### Reaching a target mean nearest-neighbour distance in Pb2SeS (R-3m) by varying the strain along [1-100] under uniaxial stress

Which strain along [1-100] under uniaxial stress gives Pb2SeS (R-3m) a mean nearest-neighbour distance of 3.0269 Å, within 0.0008 Å? We find out by calculation with PBE in VASP. Only the settings -1.5, -1, -0.5 and 0 % are open to us.

The starting point is 0 %. There the value is 3.0369 Å.

So far the value is too high. We know that stretching a crystal usually moves its atoms apart. The search therefore moves to −1 %. The result is 3.0265 Å.

This falls within the tolerance. No further runs are needed.

Interpolation gives about −0.962 % as the setting for exactly 3.0269 Å.